### Lattice parameter c of Ge6O (P-31m) as a function of pressure

For Ge6O (P-31m), the pressure is sought at which the lattice parameter c equals 4.59 Å, within 0.01 Å. Calculations with PET-OMat-S, carried out in UPET, provide the answer. Calculations can be performed only at the following settings: 0, 5, 10 and 20 GPa.

Starting at 0 GPa, one obtains 4.85 Å. The value obtained so far is too high. Since pressure usually shortens the lattice parameters, the next run is made at 10 GPa, which gives 4.70 Å.

On a linear estimate from the preceding two runs, the target should be met near 17.3 GPa. The next run is at 20 GPa, the nearest setting available, and gives 4.59 Å. It agrees with the target of 4.59 Å within the tolerance, which concludes the search.